## A target Fermi velocity among crystals that contain zirconium

Among 9 crystals that contain zirconium, we look for one with a Fermi velocity of 3.2 ×10⁵ m/s, to within 0.2 ×10⁵ m/s. Each candidate is calculated in turn, with WC in Quantum ESPRESSO 7.5. The crystal structures had been relaxed beforehand, using r2SCAN. The table below gives the mean atomic mass of each candidate, which is known beforehand.

| candidate | structure | mean atomic mass (u) |
|---|---|---|
| BaZrN2 | R-3m | 64 |
| ZrHf | WC type | 135 |
| ZrWC2 | Pmm2 | 75 |
| ZrTiN2 | P4/mmm | 42 |
| ZrTiN2 | R-3m | 42 |
| ZrS | NiAs type | 62 |
| ZrTiSi2 | Pmmm | 49 |
| ZrMoCN | R3m | 53 |
| MgZr | R-3m | 58 |

Among crystals that contain zirconium, a higher mean atomic mass mostly goes with a lower Fermi velocity, according to earlier results. That helps us pick the next candidate. Our first calculation, for ZrTiN2 (P4/mmm), gives 7.3 ×10⁵ m/s. Above the target, so we choose ZrHf, whose mean atomic mass of 135 u is higher, and obtain 3.2 ×10⁵ m/s. This crystal meets the target, and we stop after two runs.